## LiF (wurtzite): finding the biaxial strain in the (0001) plane that gives a target band gap

The question addressed by these PBEsol calculations in VASP is at which biaxial strain in the (0001) plane the band gap of LiF (wurtzite) equals 7.51 eV, within a tolerance of 0.02 eV. Only the settings -2, -1, 0, +1 and +2 % were available for the runs.

The first run, at 0 %, gives 7.59 eV. As the result is too high and the direction of change is not yet known, we try +2 % next and obtain 7.44 eV. A linear estimate from the last two results places the target near +1.1 %, so the next run is at +1 %, the closest available setting. It yields 7.51 eV. Since this falls within the tolerance, the search is finished.